# Target shear modulus among crystals of space group P2/m that contain nitrogen

Which of 13 crystals of space group P2/m that contain nitrogen has a shear modulus of 108.73 GPa, within 3.00 GPa? The shear modulus is calculated with PET-OMAD-S in UPET, one candidate at a time. Previously calculated values of formation energy are as follows.

| candidate | formation energy (eV/atom) |
|---|---|
| Sc2AlGaN4 | -1.388 |
| Sc4Ga3InN8 | -1.018 |
| Sc2AlInN4 | -1.247 |
| YSc5N6 | -2.033 |
| YAlIn2N4 | -0.589 |
| NaScZn4N4 | -0.395 |
| Y6ScGaN8 | -1.633 |
| TiMo2N3 | -0.829 |
| YScIn2N4 | -0.892 |
| ZrTi2N3 | -1.911 |
| YScN2 | -1.931 |
| TaMo3N4 | -0.760 |
| HfTaNb2N4 | -1.357 |

The choice of candidates follows a trend seen in earlier results for crystals of space group P2/m that contain nitrogen, where a higher formation energy mostly goes with a lower shear modulus. For TaMo3N4, the first candidate, the shear modulus comes out as 202.26 GPa. Too high. Moving to a higher formation energy, the next candidate is NaScZn4N4 (-0.395 eV/atom), with a result of 79.17 GPa. The linear estimate from the last two results is a formation energy of about -0.483 eV/atom. YAlIn2N4, with -0.589 eV/atom, is the nearest remaining candidate. Its result is 93.54 GPa. Outcome of the screening: no match. Expected range of formation energy, from the results and the search rule: -0.760 eV/atom to -0.589 eV/atom. Untried candidates in that range: none. Closest computed value: 93.54 GPa, for YAlIn2N4.